## The band gap across crystals of space group P3m1 and how to locate a target value

We have 8 crystals of space group P3m1 and want one with a band gap of 0.78 eV, give or take 0.02 eV. The band gap is calculated with WC, using FLEUR, for one crystal at a time. Before these calculations, the structures had been relaxed with PBEsol, which is not the method used for the values here. We do know one thing in advance: the mean atomic mass of each candidate, listed below.

| candidate | mean atomic mass (u) |
|---|---|
| ScCuS2 | 43.16 |
| InAlSb2 | 96.33 |
| Si3GeSn2 | 65.72 |
| GaInN2 | 53.14 |
| AuSbTe2 | 143.48 |
| SiGe5 | 65.21 |
| GaAlSb2 | 85.06 |
| Cd2HgTeS2 | 102.86 |

The search is guided by a trend seen in earlier results for crystals of space group P3m1, where a higher mean atomic mass mostly goes with a smaller band gap.

1. We begin with Cd2HgTeS2, which gives 0.00 eV.
2. Since we are below the target, we move to a lower mean atomic mass. The candidate is GaInN2 (53.14 u), and it gives 0.29 eV.
3. The result is below the target, so the next candidate should have a lower mean atomic mass. We take ScCuS2, whose mean atomic mass is 43.16 u, and get 0.77 eV.

So this crystal fits the target within the tolerance, and we stop here.